The goal is a band gap of 2.92 eV, within 0.01 eV, for ZnCd2F6 (Immm). The setting to adjust is the pressure, and each run uses LDA in CP2K. Runs can only be set up at the following settings: 0, 3, 6 and 12 GPa.

The first run, at 0 GPa, gives 2.84 eV. Since the starting setting was an extreme one and its result came out too low, the search can only move in one direction. Trying 6 GPa gives 3.00 eV. Next, a linear estimate from the last two runs gives about 3.0 GPa, so the run is made at 3 GPa. It gives 2.92 eV. This result lies within the tolerance, and the search ends here.